Which of 17 crystals that contain selenium has a minimum direct gap of 2.32 eV, to within 0.05 eV? To answer this, candidates are calculated one after another with r2SCAN+rVV10, using VASP. Structural relaxation had been carried out in advance with r2SCAN+D3(BJ), and the resulting geometries were used as given. The mean atomic mass of each candidate is already known and is listed in the following table.

```
candidate          mean atomic mass (u)
HfSn2SeS5 (P3m1)                  72.80
HfPt3Se5S3 (Pm)                  104.56
TiSn2Se3S3 (R3)                   68.71
ZnSnTeSe (P-6m2)                  97.67
Mo4SeS7 (Cm)                      57.27
WMo3Se2S6 (Pmm2)                  68.50
Ga5InSe6 (Cm)                     78.11
Sb4Te3Se3 (Cm)                   110.68
SnSeS (Cm)                        76.58
W2Se3S (P-6m2)                   106.11
Zr2TiSe6 (C2/m)                   78.24
Se2C (Pbcn)                       56.65
MoSeS (P3m1)                      68.99
W2Mo2Se3S5 (P3m1)                 79.73
H2Se6C7 (P-1)                     37.33
In8Te4Se3S (P3m1)                106.12
ZrSe2 (CdI2 type)                 83.06
```

The choice among the candidates draws on earlier results for crystals that contain selenium, in which those with a higher mean atomic mass mostly have a smaller minimum direct gap. The first candidate is HfSn2SeS5, whose minimum direct gap comes out as 1.59 eV. The result lies below the target. Accordingly, Se2C was selected, whose mean atomic mass of 56.65 u is lower. Its calculation yielded 2.35 eV. The result matches the target of 2.32 eV, so this is the crystal that was looked for.